Volume per atom of CoNi3Si8 (Cmmm) as a function of strain along [001] under uniaxial stress

The aim is to find the strain along [001] under uniaxial stress at which the volume per atom of CoNi3Si8 (Cmmm) reaches 13.23 Å³, within 0.01 Å³. This is determined by calculations with PBE in VASP. The admissible settings for a run are limited to -2, -1, 0, +1 and +2 %.

The first run, at 0 %, gives 13.17 Å³. At this stage the result was too low. It is known that stretching a crystal usually gives it more volume. Accordingly, the search moved to +2 %, where the calculated value was 13.28 Å³.

Drawing a straight line through the two latest results gives about +1.1 % for the target. The run is made at +1 %, the nearest available setting, and yields 13.22 Å³. As this is within the tolerance of the target value, no further runs were made. The search required three runs.